# A target minimum direct gap among crystals that contain gallium

Which of 13 crystals that contain gallium has a minimum direct gap of 0.755 eV, within 0.100 eV? We calculate minimum direct gap for one candidate at a time, at the PBEsol level with Quantum ESPRESSO 7.5.

For each candidate, the volume per atom from earlier calculations is shown below.

| candidate | structure | volume per atom (Å³) |
|---|---|---|
| Al2GaSbP2 | P3m1 | 22.891 |
| GaAl3N4 | P-43m | 10.715 |
| Al4GaBN6 | P3m1 | 9.905 |
| GaN | R-3m | 11.896 |
| Sc2GaInN4 | Pmm2 | 11.108 |
| ScAlGaN3 | Cm | 11.963 |
| NaGaS2 | I4/mcm | 19.594 |
| Y2Ga3InN6 | P31m | 14.144 |
| GaInO3 | P6_3/mmc | 11.547 |
| GaP | wurtzite | 20.059 |
| AlGaAsP | P3m1 | 21.498 |
| AlGa3P4 | Amm2 | 20.207 |
| ScGaHgO4 | R3m | 12.468 |

Guided by earlier results for crystals that contain gallium, in which a larger volume per atom mostly accompanies a smaller minimum direct gap, the search picks candidates accordingly. Starting with GaP yields 1.296 eV. A larger volume per atom is needed, and Al2GaSbP2 (22.891 Å³) is calculated next, returning 0.572 eV. Following a straight line through the last two results points to a volume per atom of roughly 22.175 Å³. The nearest candidate, AlGaAsP with 21.498 Å³, gives 1.149 eV. The search concluded without a match. Based on the results obtained and the rule guiding the selection, the desired crystal should have a volume per atom between 21.498 Å³ and 22.891 Å³, yet none of the remaining untried candidates falls within this range. The closest computed value, 0.572 eV, was found for Al2GaSbP2.